At which share of Ga replaced by Al does the maximum zone-centre vibration frequency of Ga2O3 (R-3c) reach 718.5 cm⁻¹, within 4.0 cm⁻¹? We answer this with PET-OMat-S calculations in UPET 0.3.1. For this question, the workflow performs runs at 0, 25, 50, 75 and 100 % and at no intermediate setting.

The search begins at 75 %, with a result of 701.4 cm⁻¹. The value lies below the target. A single run gives no direction, so we try 50 % next and obtain 678.2 cm⁻¹. A straight line through the last two runs reaches the target at about 93 %. The nearest available setting is 100 %, which gives 718.9 cm⁻¹. This lies within the tolerance of the target, so the search ends here.